### Band gap of SnSiO4 (R-3m) as a function of pressure

For SnSiO4 (R-3m), we searched for the pressure at which the band gap equals 3.29 eV to within 0.06 eV, using PBEsol as implemented in VASP 6.6.1. Only the settings 0, 2, 4 and 8 GPa are accessible in these calculations.

The first run, at 0 GPa, gives 2.77 eV. Because the first run was made at an extreme setting and its value came out too low, the search can move in one direction only. With 2 GPa, the result is 2.95 eV. Fitting a straight line to the last two points gives an estimate of about 5.8 GPa. The next run is at the nearest available setting, 4 GPa, and gives 3.12 eV. This moved toward the target but fell short of it. Going further, to 8 GPa, gives 3.40 eV. Settings 4 GPa and 8 GPa are adjacent, and their results enclose the target of 3.29 eV. Neither is close enough, however. The best available choice is 8 GPa, which gives 3.40 eV. Drawing a straight line between the two results, one would expect the target near 6.4 GPa.